For ZnSiN2 (Pna2_1), the pressure giving a lattice parameter a of 5.2818 Å, to within 0.0080 Å, was sought through a series of calculations with PET-OMat-S in UPET 0.3.1. Calculations could be carried out only at 0, 5, 10, 15 and 20 GPa.

Starting at 5 GPa, the calculation returned 5.2352 Å. The value so far was too low. Since pressure usually shortens the lattice parameters, the next run used 0 GPa, which gave 5.2811 Å. This met the tolerance, and the search stopped after two runs.